Among 11 crystals of space group P4/mmm that contain fluorine, we look for a minimum direct gap of 6.875 eV. Anything within 0.200 eV will do. The minimum direct gap comes from r2SCAN calculations in GPAW 26.7.0, done for one candidate after another. Earlier calculations give the volume per atom of each candidate. They are listed below.

```json
[
  {"candidate": "ScTlF4", "volume per atom (Å³)": 17.782},
  {"candidate": "CsPbIF2", "volume per atom (Å³)": 32.586},
  {"candidate": "SrMgF4", "volume per atom (Å³)": 13.008},
  {"candidate": "CaF2", "volume per atom (Å³)": 13.676},
  {"candidate": "Sr2AsF", "volume per atom (Å³)": 26.190},
  {"candidate": "BaCaF4", "volume per atom (Å³)": 16.628},
  {"candidate": "CsBr2F", "volume per atom (Å³)": 33.507},
  {"candidate": "ScH2F", "volume per atom (Å³)": 15.075},
  {"candidate": "K2SnPbF6", "volume per atom (Å³)": 21.088},
  {"candidate": "TaO2F", "volume per atom (Å³)": 15.078},
  {"candidate": "K2PdF4", "volume per atom (Å³)": 18.326}
]
```

For crystals of space group P4/mmm that contain fluorine, past results show a trend. When the volume per atom is larger, the minimum direct gap is mostly smaller. We let this guide the search. First up: K2PdF4. We get a minimum direct gap of 1.728 eV. With the result below the target, the search moved to SrMgF4, whose volume per atom is smaller at 13.008 Å³, and obtained 6.699 eV. This crystal meets the target, 6.875 eV, and we stop after two runs.